# Share of Si replaced by Ge as a means of setting the mean nearest-neighbour distance of SiSnC2 (R3m)

For SiSnC2 (R3m), the question is which share of Si replaced by Ge brings the mean nearest-neighbour distance to 2.0236 Å, within 0.0040 Å. This is answered by calculations with PET-OMAD-S in UPET. Runs are limited to 0, 33.3, 66.7 and 100 %, and no intermediate settings are available.

The first run, at 0 %, gives 1.9514 Å. A value that is too low at the outermost setting leaves only one direction for the search. The next run therefore used 33.3 %, and the value obtained was 1.9638 Å. The direction was correct, but the step was not large enough, so a run at 100 % follows. It yields 2.0230 Å. The result is within the tolerance of the target value, so no further runs are needed.